Finding the biaxial strain in the (001) plane that sets the mean nearest-neighbour distance of W (bcc)

The mean nearest-neighbour distance of W (bcc) should come to 2.772 Å, give or take 0.002 Å. We vary the biaxial strain in the (001) plane and compute the mean nearest-neighbour distance with spline MEAM in LAMMPS. Calculations exist for -2, -1, 0, +1 and +2 % and for no other settings.

We start at +2 %. The result is 2.785 Å. Because stretching a crystal usually moves its atoms apart, a result that is too high calls for a move toward +1 %. That run gives 2.773 Å. This lies within the tolerance of the target. The search took two runs.